Which pressure gives Tl6SiGeF14 (Cmmm) the volume per atom we want?

At which pressure does the volume per atom of Tl6SiGeF14 (Cmmm) reach 15.534 Å³, to within 0.090 Å³? Calculations with PBEsol in VASP 6.6.1 can answer that. The search is confined to 0, 1.5, 3, 4.5 and 6 GPa, as these are the only settings at which runs can be made.

The first run, at 1.5 GPa, gives 16.007 Å³.

The result so far is too high, and physics points the way: pressure lowers the volume per atom. Moving accordingly to 4.5 GPa gives 15.100 Å³.

A linear estimate puts the target at about 3.1 GPa. With 3 GPa as the closest available setting, the calculation returns 15.511 Å³.

That meets the target within the tolerance, so no further runs are needed.